At which biaxial strain in the (11-20) plane does the mean nearest-neighbour distance of CrW4 (R-3m) reach 2.6390 Å, within 0.0040 Å? Calculations with PET-OMat-S in UPET answer this. The available runs use -3, -2, -1 and 0 %, and nothing lies in between.

The first run, at -3 %, gives 2.6093 Å. The current result is too low. Since stretching a crystal usually moves its atoms apart, the next run moves to -1 %, which gives 2.6704 Å. A linear estimate from the last two runs puts the target near -2.0 %. We run the nearest available setting, -2 %, and obtain 2.6403 Å. This meets the target of 2.6390 Å within the tolerance, after three runs in total.